# Determination of the strain along [110] under uniaxial stress at which GeO2 (rutile) attains a target density

It was to be determined at which strain along [110] under uniaxial stress the density of GeO2 (rutile) comes to 6.199 g/cm³ within 0.010 g/cm³. Calculations were performed with the unnamed plane-wave code at the PBEsol level. Runs are available at -2, -1, 0, +1 and +2 % only.

The search was started at 0 %. The result was 6.144 g/cm³. So far the result is too low. It is known that stretching a crystal usually lowers its density. Accordingly, -2 % is chosen as the next setting, and 6.241 g/cm³ is obtained. According to a straight line through the last two runs, the target lies at about -1.1 %. The closest setting available, -1 %, gave 6.193 g/cm³. The target of 6.199 g/cm³ is thus met within the tolerance, and the search is ended after three runs.